## Selecting one of the crystals that contain aluminium by its formation energy

The aim is to find, among 17 crystals that contain aluminium, one whose formation energy is -0.449 eV/atom within 0.030 eV/atom. Candidates are done one at a time, with PET-OMat-S in UPET 0.3.1. The mean nearest-neighbour distance of each candidate is known from earlier calculations. The table lists it.

| candidate | structure | mean nearest-neighbour distance (Å) |
|---|---|---|
| Al3CoIr4 | P3m1 | 2.5613 |
| Y2Sc2AlN5 | R3m | 2.2807 |
| AlMo3 | Fm-3m | 2.7209 |
| AlFeNiRu | F-43m | 2.5425 |
| LaAl2Ga2 | P-3m1 | 2.7041 |
| AlGa2N3 | Pm | 1.9280 |
| Al4In2AsP5 | P3m1 | 2.4238 |
| GaAlN2 | R-3m | 2.0693 |
| TaAlN2 | P-6 | 2.0272 |
| Al2NiPt | Heusler | 2.5957 |
| AlSb | zinc blende | 2.6977 |
| AlCuAg2 | Cm | 2.6331 |
| Al4Te3S | Pm-3m | 2.8702 |
| MnAl5Co2AuPt | Pm | 2.5288 |
| Li4Al2Ga2Te5Se3 | P1 | 2.5443 |
| Al4Ga2As5P | P3m1 | 2.4564 |
| TiNbAl2Ru4 | Pmm2 | 2.6081 |

Earlier results for crystals that contain aluminium show that a larger mean nearest-neighbour distance mostly goes with a higher formation energy. This guides the choice among the candidates.

First comes Al4Te3S, with a formation energy of -0.210 eV/atom.

That is too high. The next candidate has a smaller mean nearest-neighbour distance. It is LaAl2Ga2, at 2.7041 Å, and it gives -0.308 eV/atom.

A linear estimate from the last two results gives a mean nearest-neighbour distance of about 2.4651 Å. The nearest remaining candidate is Al4Ga2As5P, with 2.4564 Å. Its result is -0.446 eV/atom.

This is the crystal that was sought. The search ends.